At which biaxial strain in the (001) plane does K2S3 (Cmc2_1) attain a minimum direct gap of 1.276 eV within 0.004 eV? I address this question with PBEsol in the unnamed code. The settings available to me were -3, -1.5, 0, +1.5 and +3 %, and I have no results in between.

At +1.5 %, the first calculation yields 1.317 eV. The value lies above the target. With only one point I cannot tell the direction, so I try 0 % next and obtain 1.302 eV. A linear estimate from the last two points gives about -2.6 %. I therefore run at -3 %, the nearest available setting, and get 1.238 eV. Following a straight line through the last two runs, the target should lie near -1.2 %. The nearest available setting, -1.5 %, gives 1.276 eV. This matches the target of 1.276 eV within the tolerance, so I stopped the search after four runs.